For C (R-3m), the task is to tune the strain along [11-20] under uniaxial stress until the transverse strain is -0.15 %, within 0.02 %. Each setting is calculated with GFN1-xTB in tblite 0.8.0. Only the settings -1, -0.5, +0.5 and +1 % are available for runs.

The search begins at -0.5 %, with a result of 0.07 %. Our current value was too high. Physics helps here: a crystal that is stretched in one direction usually shrinks across it. That fixes the side of the next setting, +0.5 %, and the run there gave -0.09 %. From a linear estimate through the last two points, the target lies near +0.88 %. We ran the closest available setting, +1 %, and obtained -0.16 %. That result falls inside the tolerance, and the search ends after three runs.

Here is the full list of runs described in this section, in the order in which they were carried out.

| strain (%) | transverse strain (%) |
|---|---|
| -0.5 | 0.07 |
| 0.5 | -0.09 |
| 1 | -0.16 |